Which of 9 films that contain selenium has an electron affinity of 5.2 eV, within 0.1 eV? To find out, the electron affinity is calculated with LDA in GPAW 26.7.0, one candidate at a time. All geometries had first been relaxed with PBEsol, a different method from the one used here. The table shows the band gap for every candidate, taken from earlier calculations.

```
candidate          crystal structure                     film  band gap (eV)
MgZnSe2(11-20)                  P3m1                    8.2 Å          2.308
HgCdSe2(11-20)                  P3m1                    6.5 Å          1.337
MgSe(11-20)                 wurtzite                    8.4 Å          2.723
Hg3SeS2(110)                       –  12 Å, Se at the surface          0.282
Zn3SeS2(11-20)                  P3m1                    7.7 Å          2.144
Zn3Se2S(100)                  Cmc2_1                   11.7 Å          1.980
K3Se2Cl3O7(010)                    –   8 Å, Se at the surface          2.316
SnPbTeSe(11-20)                  R3m                    8.8 Å          0.685
SnPb2Te2Se(10-10)              P-3m1                   15.4 Å          0.399
```

A pattern from earlier results for films that contain selenium helps here: those whose band gap is larger mostly have an electron affinity that is smaller.

For MgSe(11-20), the first candidate, the result is 3.8 eV. The result is too low. Aiming higher, we pick a candidate with a smaller band gap, namely Hg3SeS2(110) with 0.282 eV, and obtain 5.2 eV. That matches the target of 5.2 eV within the tolerance, so the search ends with this crystal.